Out of 9 crystals that contain silicon, which one comes to an effective electron mass of 0.23 mₑ, within 0.01 mₑ? We check the candidates one after another with LDA in CP2K. Before these calculations, the structures had been relaxed with PBE.

The band gap of every candidate is known from previous calculations. Here they are:

<table>
<tr><th>candidate</th><th>structure</th><th>band gap (eV)</th></tr>
<tr><td>RbScSiO4</td><td>P6_3</td><td>4.0</td></tr>
<tr><td>Al4SiGeS10</td><td>Pmn2_1</td><td>1.7</td></tr>
<tr><td>SiGeO4</td><td>Cc</td><td>4.4</td></tr>
<tr><td>RbInSiO4</td><td>P6_3</td><td>2.6</td></tr>
<tr><td>Mg4Ti2SiGeO12</td><td>R3</td><td>3.2</td></tr>
<tr><td>Si3SnO8</td><td>C2/m</td><td>2.8</td></tr>
<tr><td>Si3GeSn4O16</td><td>Imm2</td><td>1.3</td></tr>
<tr><td>Si3GeSn2N8</td><td>Pm</td><td>1.9</td></tr>
<tr><td>Mg2SiGeN4</td><td>Pc</td><td>3.2</td></tr>
</table>

Previous results give us a rule of thumb for crystals that contain silicon. When their band gap is larger, their effective electron mass is mostly larger too, and this guides the choice. We start with RbScSiO4, which comes out at 0.52 mₑ. The result is above the target, so we turn to a crystal with a smaller band gap, namely Mg4Ti2SiGeO12 (3.2 eV), which gives 1.38 mₑ. The result for Mg4Ti2SiGeO12 moved away from the target, against the rule of thumb, so the band gap is not all that counts. The search goes on. Since the result is too high, Si3GeSn4O16 comes next. Its band gap of 1.3 eV is smaller. The calculation gives 0.23 mₑ. With this result, the search is over: this is the crystal we wanted, found after three runs.